Aim of these runs: find the biaxial strain in the (001) plane at which the maximum atomic spin moment of MnCoAs4 (P2/m) comes to 0.571 μB within 0.005 μB. Method: PBEsol, program: GPAW. I can only run the calculations at -2, -1, 0, +1 and +2 %.

First run at 0 %: 0.590 μB. Too high. With a single run I cannot tell the direction, so I make a second run at +1 %, which gives 0.620 μB. Drawing a straight line through the last two results, I expect the target near −0.6 %. I run the closest setting, −1 %, and get 0.568 μB. That is within the tolerance, so I stop here after three runs.